**Screening crystals that contain silicon by band gap: a guide for beginners**

Here we search among 13 crystals that contain silicon for a crystal with a band gap of 0.763 eV, give or take 0.090 eV. Each candidate is calculated separately with optB88-vdW in VASP. Before these calculations, the crystal structures had already been relaxed with a different method, PBE. We already know the mean atomic mass for all candidates, and it is listed below.

```
candidate,structure,mean atomic mass (u)
TiVSi2Ge2,F222,50.04
TiSiC2,P6_3mc,24.99
SiGe,P2/c,50.36
CoNiRuSi6,P3m1,43.02
Si4SnC5,P3m1,29.11
Pt3IrSi3Ge,Pm,116.79
Si4GeSnO12,C2,27.54
MgCo6Si3Ge3,P-6m2,52.31
GaCuSiO4,Cc,32.19
Si5Ge,Imm2,35.51
Si3Ge2SnN8,Pm,32.88
TiSiGe,F222,49.53
Zr3Si3N8,P-6,33.57
```

A helpful pattern comes from earlier results for crystals that contain silicon: when the mean atomic mass is higher, the band gap is mostly smaller. We use this to decide where to look.

Our first choice is CoNiRuSi6. Its band gap turns out to be 0.000 eV. To bring the value up toward the target, we pick a crystal with a lower mean atomic mass, namely Si4GeSnO12 with 27.54 u. It yields 3.595 eV. Estimate by straight line: mean atomic mass ≈ 39.73 u. Next Si5Ge (35.51 u): 0.676 eV. With this result we have found the crystal we were after, and no further calculations are needed. In total, the search for 0.763 eV took three runs.